# Search over strain along [100] under uniaxial stress for a prescribed density of FeNiPdPt (P2/m)

Objective: find the strain along [100] under uniaxial stress at which the density of FeNiPdPt (P2/m) reaches 12.926 g/cm³ within 0.010 g/cm³. Each run is a PBEsol calculation in GPAW. Runs are available only at the following settings: 0, +1.5, +3 and +4.5 %.

First run: setting 0 %, result 13.189 g/cm³. The current result is too high. It is known that stretching a crystal usually lowers its density. Accordingly, +1.5 % is chosen next. Result: 13.107 g/cm³. Assuming a linear dependence between the last two runs gives +4.8 %. The closest setting available, +4.5 %, yields 12.932 g/cm³. The tolerance is met. No further runs are made.